I sought the uniaxial strain along z at which the minimum direct gap of SiC (P6_3mc) reaches 3.13 eV within 0.01 eV, using PBEsol calculations in the unnamed code. Calculations can be carried out only at the following settings: 0, +0.75, +1.5, +2.25 and +3 %.

The first run, at 0 %, gave 3.24 eV. Starting from an extreme setting gave a value that was too high. With every remaining setting on one side, +0.75 % was tried next, and the result was 3.21 eV.

A straight line through the last two runs reaches the target at about +2.75 %. The nearest available setting is +3 %, which gave 3.13 eV. This lies within the tolerance around the target of 3.13 eV, so I ended the search after three runs.

Below, each of the runs described above appears in the order in which I performed it.

```
strain (%)  minimum direct gap (eV)
0                              3.24
0.75                           3.21
3                              3.13
```